## The volume per atom of crystals of two elements and the search for a set value

The task: find, among 10 crystals of two elements, one with a volume per atom of 16.89 Å³, to within 0.50 Å³. Each candidate is calculated separately with LDA in the unnamed code. We already have the mean atomic mass for all candidates. They are listed here.

| candidate | mean atomic mass (u) |
|---|---|
| Hf2Zn (I4/mmm) | 140.79 |
| Au5Sn (R32) | 183.93 |
| SiGe (R3m) | 50.36 |
| Y2Se3 (P-3m1) | 82.95 |
| RuO2 (Pa-3) | 44.36 |
| BN (Fmm2) | 12.41 |
| AlCu (C2/m) | 45.26 |
| PbO2 (rutile) | 79.73 |
| NbSe (NiAs type) | 85.94 |
| GeO2 (P4_12_12) | 34.88 |

For crystals of two elements, a higher mean atomic mass mostly means a larger volume per atom. We use this to choose the next candidate.

First candidate: GeO2. Result: 13.79 Å³. Too low. We move to a higher mean atomic mass and pick PbO2, whose mean atomic mass is 79.73 u. This gives 13.77 Å³. For PbO2, the value moved the wrong way. The mean atomic mass alone does not decide the result. We continue. Since the result is too low, we choose a crystal with a higher mean atomic mass. This is NbSe, at 85.94 u. Its result is 16.96 Å³. The result is within the tolerance of the target. We have found the crystal.